Finding a target Fermi velocity among crystals of space group R-3m that contain molybdenum

Which of 9 crystals of space group R-3m that contain molybdenum has a Fermi velocity of 6.25 ×10⁵ m/s, within 0.08 ×10⁵ m/s? I calculate the Fermi velocity with LDA in SIESTA 5.4.2, one candidate at a time.

Earlier calculations give the volume per atom for each candidate, as listed here.

```
candidate,volume per atom (Å³)
AlMo,15.033
RuMoN2,9.561
HfMoC2,10.880
Mo2SiC,12.534
TiMoC2,9.843
Mo2N,11.617
WMo,15.676
NiMo,12.695
RuMo,14.178
```

To pick candidates, I rely on what earlier results show for crystals of space group R-3m that contain molybdenum: those with a larger volume per atom mostly have a higher Fermi velocity.

I begin the search with WMo and obtain 7.17 ×10⁵ m/s. Too high. The next candidate should have a smaller volume per atom, so I pick RuMo (14.178 Å³), which gives 5.82 ×10⁵ m/s. A straight line through the last two results puts the target at a volume per atom of about 14.655 Å³. Of the candidates left, AlMo comes nearest (15.033 Å³), and it gives 6.09 ×10⁵ m/s. After three runs, I have not found the crystal I am looking for. The results so far and the rule that guided the search put its volume per atom between 15.033 Å³ and 15.676 Å³, but none of the candidates I have not yet tried falls in that range. The closest result was for AlMo, at 6.09 ×10⁵ m/s.